## Picking one crystal from crystals of space group I-4m2 by its minimum direct gap

Using HSE06 in VASP, candidates from 11 crystals of space group I-4m2 are calculated in turn to find a minimum direct gap of 0.7 eV, within 0.1 eV. Relaxation was done separately, with LDA, ahead of these calculations. Known mean atomic mass of each candidate:

```
candidate	mean atomic mass (u)
HfTiO4	48.4
SiGe9	68.2
ZrTiO4	33.8
In3As2P	87.5
Ga2InSb2As	95.5
Al3As2P	43.6
Hf2TiSiO8	46.7
BaTiV2O8	34.6
Al2InSb2As	81.2
Ga3As2P	65.0
Mg2CdHg2Te5	120.0
```

For crystals of space group I-4m2, earlier calculations found a smaller minimum direct gap mostly where the mean atomic mass is higher. The next candidate is picked on that basis.

First candidate: SiGe9, with a minimum direct gap of 0.9 eV.

That is too high, so the next candidate should have a higher mean atomic mass: In3As2P, with 87.5 u, which gives 0.9 eV.

The value lies above the target. A higher mean atomic mass is called for, and Ga2InSb2As, at 95.5 u, gives 0.7 eV.

The search ends here, with this crystal as the answer.